At what biaxial strain in the (111) plane does the density of SiSn (zinc blende) reach 4.284 g/cm³, within 0.010 g/cm³? We answer this with calculations using PET-OMat-S in UPET. Only the following settings are available for runs: -0.75, 0, +0.75 and +1.5 %.

A first calculation at 0 % yields 4.356 g/cm³.

Our current result is too high. We know that stretching a crystal usually lowers its density, and this tells us to move to +1.5 %. There the value is 4.253 g/cm³.

If the value changes linearly, the target lies at about +1.05 %. So we take +0.75 %, the nearest setting, and find 4.303 g/cm³.

The available settings +0.75 % and +1.5 % are neighbours, and the target of 4.284 g/cm³ lies between their results, yet neither result is within the tolerance. The closest of the two is +0.75 %, with 4.303 g/cm³. A straight line between the two results reaches the target at about +1.04 %.